Setting the volume per atom of ZnS (wurtzite) by strain along [0001] under uniaxial stress

I ran PBEsol in VASP to find the strain along [0001] under uniaxial stress at which ZnS (wurtzite) reaches a volume per atom of 19.320 Å³. The tolerance was 0.010 Å³. I can only run it at -1, -0.5, 0, +0.5 and +1 %.

Starting at -0.5 %, I got 19.203 Å³. The current value is too low. The relevant fact here is that stretching a crystal usually gives it more volume. Following it, the next setting is +0.5 %. That run gives 19.298 Å³. Still short of the target, though in the right direction. At +1 % the result is 19.347 Å³. No setting meets the tolerance. +0.5 % and +1 % are neighbours, and the target of 19.320 Å³ falls between their results. Both miss it by too much. The nearest is +0.5 % at 19.298 Å³. Interpolating linearly, the target would be reached near +0.72 %.